Let's find, for HfWO4 (P2_1), the strain along [100] under uniaxial stress at which the volume per atom is 10.826 Å³, allowing 0.009 Å³ either way. The calculations are done with PET-OMAD-S in UPET. Our options for the calculation are 0, +1.2, +2.4 and +3.6 %. Any answer has to be one of these.

The first run, at 0 %, gives 10.753 Å³. With the value too low, and given that stretching a crystal usually gives it more volume, the next setting to try is +1.2 %. It gives 10.797 Å³. From a linear estimate based on the last two runs, the target should be near +2.0 %, so the next run is at +2.4 %, the nearest available, giving 10.842 Å³. Here the target, 10.826 Å³, is bracketed by +1.2 % and +2.4 %, and there is nothing available in between. Neither result is close enough. +2.4 % comes nearest, at 10.842 Å³. Interpolating linearly, the target would sit at roughly +2.0 %.